Using PBEsol in VASP, I calculate the net spin moment per atom of 11 crystals of four elements one at a time until one gives 0.59 μB within 0.04 μB.

The table gives the mean nearest-neighbour distance of each candidate, taken from earlier calculations.

```
candidate   structure  mean nearest-neighbour distance (Å)
MnFeCo3Pt3       P4mm                               2.5155
Ba2MnMoO6       Fm-3m                               2.1426
Mn2GaCdNi4       R-3m                               2.4485
MnCoNi5Pd        Pmm2                               2.4792
CrGe2SeS2        Immm                               2.5856
MnCoC2O6          R-3                               1.4596
Ti2CrCN2        P-3m1                               2.0849
Ca2CrCl2O2     I4/mmm                               2.3349
FeCoPt2B2        Fmm2                               2.2412
K2TiCoO4         Pmm2                               2.0661
HfVRuN3          I4mm                               2.0179
```

My choice was guided by earlier results for crystals of four elements. In these, a larger mean nearest-neighbour distance mostly comes with a larger net spin moment per atom.

1. K2TiCoO4 comes first, and its net spin moment per atom is 0.03 μB.
2. The result is too low. I move to a larger mean nearest-neighbour distance and try MnCoNi5Pd (2.4792 Å), which gives 1.00 μB.
3. A linear estimate from the last two results points to a mean nearest-neighbour distance near 2.3046 Å. The closest remaining candidate is Ca2CrCl2O2, at 2.3349 Å, which gives 0.57 μB.

It matches the target of 0.59 μB, so the search ends with this crystal.